Here we have 9 crystals of three elements, and we look for one with an effective hole mass of 0.30 mₑ, within 0.05 mₑ. The effective hole mass is calculated for one candidate at a time with r2SCAN+rVV10 in VASP. Before these calculations, the crystal structures had been relaxed with a different method, PBEsol.

From earlier calculations we already know the band gap of each candidate. Here they are:

```
candidate           band gap (eV)
LaAlO3 (Imma)               4.305
Rb3Ca2Cl7 (I4/mmm)          5.603
Si3SnO8 (Immm)              4.367
ScInS3 (P6_3/mmc)           1.234
Li8SeS3 (Pm-3m)             3.502
ZrSO (P2_13)                2.826
LiTlI2 (P4/mmm)             1.852
Cu2GeS3 (Cc)                0.406
NaTlI2 (P4/mmm)             2.251
```

Here is a helpful pattern from earlier results: among crystals of three elements, the band gap and the effective hole mass mostly rise together. So we let the band gap guide our choice.

We begin with Li8SeS3, and the result is 0.70 mₑ. Since the result is too high, the next candidate should have a smaller band gap. We take NaTlI2 (2.251 eV) and get 0.58 mₑ. Too high. So we look for a smaller band gap and choose ScInS3, at 1.234 eV. Its result is 0.33 mₑ. This is the one we were after, with the target of 0.30 mₑ met, and the search ends after three runs.